## Crystals that contain iron: selection by mean nearest-neighbour distance

The task is to find which of 12 crystals that contain iron has a mean nearest-neighbour distance of 2.5277 Å, within 0.0300 Å. Single-candidate runs with PBEsol in the unnamed plane-wave code are used.

The following table gives the mean atomic mass, known beforehand, for every candidate.

| candidate | structure | mean atomic mass (u) |
|---|---|---|
| FeCoB | Ima2 | 41.86 |
| FeTe | rock salt | 91.72 |
| Fe2PdPt5 | I4/mmm | 149.19 |
| FeCo8Ni3 | P-31m | 58.62 |
| Fe3Cu4Pd3Pt2 | P2/m | 94.26 |
| Fe4CoNi2Pt | P4/mmm | 74.35 |
| Li2V2MnFeO8 | C2/m | 25.32 |
| Fe2Ni | Immm | 56.79 |
| GaFe6Ge2 | P-62m | 61.12 |
| Mn2Fe3 | Fmmm | 55.48 |
| FeN | zinc blende | 34.93 |
| Fe4Co3Pd | P4/mmm | 63.32 |

For crystals that contain iron, earlier results indicate that the mean nearest-neighbour distance is mostly larger when the mean atomic mass is higher. This is used to select candidates.

The search begins with Li2V2MnFeO8, for which the calculated mean nearest-neighbour distance is 1.7901 Å. This is too low, so a crystal with a higher mean atomic mass is next: FeTe, with a mean atomic mass of 91.72 u. It gives 2.6630 Å. A straight line through the last two results puts the target at a mean atomic mass of about 81.43 u. Of the remaining candidates, Fe4CoNi2Pt comes nearest (74.35 u). It gives 2.4829 Å. The closest result was that of Fe4CoNi2Pt, 2.4829 Å. By the computed values and the search rule, the wanted mean atomic mass lies between 74.35 u and 91.72 u. The list of untried candidates contains none in this range, and the search ends here without a match.